**Biaxial strain in the (110) plane as a means to set the strain normal to the plane of HfC (rock salt)**

The question is at which biaxial strain in the (110) plane the strain normal to the plane of HfC (rock salt) reaches 1.58 %, within 0.20 %. Calculations with PBE in VASP answer it. The calculations cover only the settings -3, -1.5, +1.5 and +3 %.

A first run is made at −1.5 %. The result is 0.78 %.

The result so far is too low. Since a crystal that is stretched in a plane usually gets thinner across it, the next setting is −3 %. It gives 1.60 %. The search ends here. At −3 %, the value is 1.60 %, within the tolerance. It took two runs.